Among 10 crystals that contain germanium, we are looking for one whose effective hole mass is 0.160 mₑ, to within 0.040 mₑ. Each candidate is calculated in turn with r2SCAN in VASP. For each candidate, the band gap is already known from earlier calculations. The values are collected in the following table.

| candidate | band gap (eV) |
|---|---|
| SiGeS2O2 (C2) | 3.14 |
| Ge3Sb2Te3S3 (Cm) | 0.44 |
| Cu4SiGeS6 (P1) | 0.79 |
| Si3Ge2Sn (P3m1) | 0.45 |
| Zn3Si2GeP6 (C2) | 0.89 |
| HfGe2N4 (spinel) | 2.80 |
| Hf4SiGeSn2O16 (P-4m2) | 3.85 |
| Si5Ge7P16 (P1) | 0.53 |
| TiHg4GeSe8 (C2) | 1.01 |
| Ge4PbTe2Se3 (R3m) | 0.61 |

We can use what earlier results tell us about crystals that contain germanium. In these, the ones with a larger band gap mostly also have a larger effective hole mass, and this steers the search.

Our first calculation is for Zn3Si2GeP6, with a result of 0.268 mₑ.

That is too high, so next we take a crystal with a smaller band gap: Ge4PbTe2Se3, whose band gap is 0.61 eV. It gives 0.280 mₑ.

With Ge4PbTe2Se3 we ended up further from the target, contrary to the rule of thumb. Clearly band gap does not decide everything, and we continue. We are too high, which points to a crystal with a smaller band gap. With 0.44 eV, Ge3Sb2Te3S3 fits, and it gives 0.159 mₑ.

That does it: Ge3Sb2Te3S3 gives 0.159 mₑ, close enough to 0.160 mₑ, and we needed three runs.